Which of 10 crystals of two elements has an effective hole mass of 0.62 mₑ, within 0.05 mₑ? To find out, we calculate the effective hole mass of one candidate after another with PBE+D3(BJ) in VASP 6.6.1.

Previous calculations have established the minimum direct gap of each candidate. These values are collected here.

| candidate | structure | minimum direct gap (eV) |
|---|---|---|
| ZrS2 | CdI2 type | 1.417 |
| GaAs | zinc blende | 0.415 |
| InSe | P6_3/mmc | 0.360 |
| SF4 | P2_12_12_1 | 4.648 |
| SeF4 | P2_12_12_1 | 4.125 |
| As2S3 | C2/m | 1.030 |
| AuBr | I4_1/amd | 1.753 |
| WS2 | P6_3/mmc | 1.834 |
| AlAs | wurtzite | 1.792 |
| SnC | zinc blende | 0.712 |

Since earlier results for crystals of two elements show that a larger minimum direct gap mostly goes with a larger effective hole mass, the minimum direct gap serves as a guide in this search.

1. A first calculation, for As2S3, yields 0.41 mₑ.
2. That is below the target, so we choose ZrS2, whose minimum direct gap of 1.417 eV is larger. It gives 0.62 mₑ.

It matches the target of 0.62 mₑ within the tolerance, and the search stops after two runs.